Search over strain along [001] under uniaxial stress for a target density of HfTiSn2O6 (Amm2)

It is to be determined at which strain along [001] under uniaxial stress the density of HfTiSn2O6 (Amm2) is 6.923 g/cm³, with a tolerance of 0.009 g/cm³. PET-MAD-S 1.6 calculations in UPET are used for this. The choice of setting is confined to -2.4, -1.2, 0, +1.2 and +2.4 %, as runs cannot be performed anywhere else.

A first run was made at 0 %, giving 6.823 g/cm³. The value obtained so far is too low. Since stretching a crystal usually lowers its density, the next run is made with −1.2 %, which gives 6.870 g/cm³.

According to a straight line through the last two points, the target lies at about −2.6 %. A run at the nearest setting, −2.4 %, yielded 6.917 g/cm³. The tolerance is met, so the search is ended here.